Which share of As replaced by P gives Ga7Sb3As4 (R3) a band gap of 1.202 eV, within 0.040 eV? Calculations with HSEsol in VASP 6.6.1 settle this. All structures come from a prior relaxation with PBE. We pick the answer from 0, 25, 50, 75 and 100 %, because those are the only settings we can run.

At 50 %, the first calculation yields 0.963 eV. The value is too low. With only one run we cannot tell the direction, so a second run at 75 % follows and gives 1.185 eV. That is within the tolerance, so no further runs are needed.